At what pressure does V2CO (R-3m) have a Fermi velocity of 4.28 ×10⁵ m/s, within 0.01 ×10⁵ m/s? Calculations with PBEsol in GPAW answer this. The data cover the settings 0, 1.5, 3 and 6 GPa and no others.

Starting at 0 GPa yields 4.21 ×10⁵ m/s. Too low a value at the very first setting, which lies at one end of the range, leaves settings on one side only. Of these, 3 GPa is tried next and gives 4.28 ×10⁵ m/s. Here the result is close enough to 4.28 ×10⁵ m/s to fall within the tolerance, which ends the search.